The volume per atom of ZnCdO2 (P3m1) is to be brought to 14.312 Å³, within 0.006 Å³. The required strain along [0001] under uniaxial stress is found by runs with PET-OMat-S+D3(BJ), done in UPET 0.3.1. Runs are possible only at -2, -1, 0, +1 and +2 %.

First, 0 % is tried. It gives 14.276 Å³.

The present value is too low. The side to search is set by a known relation: stretching a crystal usually gives it more volume. Accordingly +1 % is used. It yields 14.310 Å³. The target of 14.312 Å³ is therefore reached within the tolerance. The search stops here.